To find the share of Zr replaced by Ti at which the density of states near the Fermi level of ZrRe2 (P6_3/mmc) comes to 0.947 states/eV per atom (within 0.008 states/eV per atom), I did a series of r2SCAN calculations with VASP 6.6.1. The setup allows runs at 0, 25, 50, 75 and 100 %, but not at any other setting.

Starting at 0 %, the calculation gave 0.863 states/eV per atom. After the first result came back too low at an end of the range, the search could only go one way. 25 % was next in line and returned 0.908 states/eV per atom. A linear estimate from the last two runs gives about 47 %. Running at 50 %, the nearest setting available, gave 0.952 states/eV per atom. The target is met at 50 %, with 0.952 states/eV per atom, and the search took three runs.